## Screening of arsenic-doped crystals that contain phosphorus for a set change in volume per atom

r2SCAN calculations in the unnamed code are run one candidate at a time to find which of 11 arsenic-doped crystals that contain phosphorus has a change in volume per atom of 1.068 %, within 0.060 %.

Each candidate's distance to the site's neighbours, known from earlier calculations, is given in the following table.

| candidate | crystal structure | defect | mean distance to neighbours (Å) |
|---|---|---|---|
| ZnP2 | Pna2_1 | As-doped, cell of 24 atoms | 2.37 |
| Pd3P | Pnma | As-doped, cell of 32 atoms | 2.50 |
| SnP2O7 | P-1 | As-doped, cell of 40 atoms | 2.25 |
| SrRuP2O8 | C2/m | As-doped, cell of 36 atoms | 1.69 |
| Ga5InP6 | Cm | As-doped, cell of 24 atoms | 2.47 |
| Th3YP8 | Pm | As-doped, cell of 24 atoms | 2.98 |
| InP | wurtzite | As-doped, cell of 36 atoms | 2.62 |
| TaP | I4_1md | As-doped, cell of 36 atoms | 2.58 |
| GaAlP2 | R3m | As-doped, cell of 28 atoms | 2.42 |
| Cu2PS4 | I-42m | As-doped, cell of 56 atoms | 2.20 |
| KPH2O4 | Fdd2 | As-doped, cell of 32 atoms | 1.70 |

For arsenic-doped crystals that contain phosphorus, earlier results indicate that the change in volume per atom is mostly smaller where the distance to the site's neighbours is larger, which informs the choice of candidate.

First, As-doped InP is calculated, giving 0.558 %. Too low. Next comes As-doped ZnP2, whose distance to the site's neighbours is smaller at 2.37 Å, and it gives 1.054 %. This is within the tolerance of the target, so this crystal is the one sought.